### Search over thickness of a film with (10-10) faces for a target ionisation energy of CdTe (wurtzite)

For CdTe (wurtzite), the thickness of a film with (10-10) faces is sought at which the ionisation energy equals 5.299 eV to within 0.004 eV. The runs were made in Quantum ESPRESSO with PBE. The choice of setting is confined to 4, 8.1, 12.1 and 16.2 Å, as runs cannot be performed anywhere else.

A first run was made at 16.2 Å, giving 5.287 eV. The first run was made at an end of the available range, and the value obtained was too low. Only settings on one side therefore remain, and 12.1 Å is used next. A value of 5.300 eV is obtained. The result lies within the tolerance of the target, and no further runs are made. In total, two runs were required.